Using r2SCAN+rVV10 in VASP 6.6.1, we calculate the transverse speed of sound of 13 crystals of two elements one at a time until one comes to 1.426 km/s, within 0.100 km/s. The following table summarises what earlier calculations tell us about the mean nearest-neighbour distance of each candidate.

```
candidate    structure  mean nearest-neighbour distance (Å)
MoSi2           P6_222                                2.553
InP        zinc blende                                2.548
GeSe         rock salt                                2.799
RuP2              Pnnm                                2.269
RuAs2             Pnnm                                2.450
NaF          rock salt                                2.275
AlRh         CsCl type                                2.576
InP           wurtzite                                2.547
TiAs         rock salt                                2.583
TiNi3       Cu3Au type                                2.521
SnS          rock salt                                2.890
NbB2            P6/mmm                                2.015
InBi       zinc blende                                2.914
```

Among crystals of two elements, a larger mean nearest-neighbour distance has mostly gone together with a lower transverse speed of sound in earlier results. This helps us decide which candidate to try.

For the first candidate, InP (zinc blende), the calculation gives 2.669 km/s. That is too high, so next comes a crystal with a larger mean nearest-neighbour distance: GeSe, whose mean nearest-neighbour distance is 2.799 Å. It gives 2.935 km/s. The result for GeSe moved away from the target, against the rule of thumb, so the mean nearest-neighbour distance is not all that counts. We carry on with the search. To bring the result down, we choose InBi, whose mean nearest-neighbour distance is larger at 2.914 Å. The calculation gives 1.486 km/s. With this result inside the tolerance, the search has found its crystal after three runs.